Tuning the lattice parameter c of Mg2ZnO3 (Pmmm) through the pressure

This search looks for the pressure that gives Mg2ZnO3 (Pmmm) a lattice parameter c of 8.847 Å, within 0.005 Å. Each run is a calculation with rigid-ion Morse in LAMMPS 22 Jul 2025. The calculations could be run only at 0, 1.5, 3, 4.5 and 6 GPa.

We start at 3 GPa. The result is 8.895 Å. The result is too high. Basic physics says that pressure usually shortens the lattice parameters. This makes 4.5 GPa the sensible next setting. It returns 8.872 Å. By a linear estimate, the target lies near 6.1 GPa. The next run uses the closest setting, 6 GPa. It returns 8.850 Å. This meets the target closely enough, and the search ends.